## Search among crystals that contain sulfur for a crystal with a set Young's modulus

Among 15 crystals that contain sulfur, a crystal with a Young's modulus of 83.50 GPa, within 2.00 GPa, is sought. Candidates are calculated one after the other with PET-OMat-S+D3(BJ) in UPET 0.3.1. The following table lists the volume per atom of the candidates, taken from earlier calculations.

| candidate | structure | volume per atom (Å³) |
|---|---|---|
| InBi2SbS6 | Cm | 23.657 |
| Pt2SnS6 | P-3m1 | 18.958 |
| In2SeS | P-3m1 | 27.868 |
| Sn3Se4S2 | C2/m | 24.765 |
| Cd4TeSe2S | P-42m | 29.212 |
| Al2Ga4Se3S3 | Cm | 22.984 |
| HfSn3Se4S4 | Pm | 24.055 |
| Hf2SeS3 | P3m1 | 22.206 |
| WMo3S8 | Cm | 17.511 |
| Sn4Se3S5 | Cm | 23.903 |
| Ba3SrS6 | Imm2 | 27.367 |
| SiS2 | CdI2 type | 17.953 |
| In4Cu4TeSe3S4 | P1 | 23.096 |
| WSeS | P-6m2 | 18.750 |
| Zr4Se3S5 | P3m1 | 22.778 |

Earlier results for crystals that contain sulfur show that those with a larger volume per atom mostly have a lower Young's modulus. This trend is used to guide the choice of candidates.

A first calculation was made for Al2Ga4Se3S3, giving 48.26 GPa. To bring the result up, a candidate with a smaller volume per atom is needed. The next calculation is for WMo3S8, with a volume per atom of 17.511 Å³, and gives 90.07 GPa. A straight line through the last two results puts the target at a volume per atom of about 18.371 Å³. Of the remaining candidates, WSeS comes nearest (18.750 Å³), and it gave 96.02 GPa. With WSeS, the result moved in the wrong direction, contrary to the rule of thumb. The volume per atom alone is evidently not decisive, and the search was carried on. Since the result was too high, Zr4Se3S5 was chosen next for its larger volume per atom of 22.778 Å³. A value of 66.49 GPa was obtained. Since the result was too low, Pt2SnS6 was chosen next for its smaller volume per atom of 18.958 Å³. A value of 83.26 GPa was obtained. With this result, the crystal sought is identified, and the search is stopped.